### Minimum direct gap of WO3 (ReO3 type) as a function of biaxial strain in the (001) plane

Target: minimum direct gap of WO3 (ReO3 type) equal to 1.49 eV ± 0.01 eV, varying the biaxial strain in the (001) plane. Method: PBEsol, run in VASP 6.6.1. The set of permitted settings is restricted to 0, +1, +2 and +3 %.

Run 1: at 0 %, result 1.61 eV.

With +2 %, the next run gives 1.49 eV. This setting was chosen because the first run, made at the outermost available setting, gave a value above the target, which leaves settings on one side only.

The tolerance is met, and no further runs are needed. The search took two runs.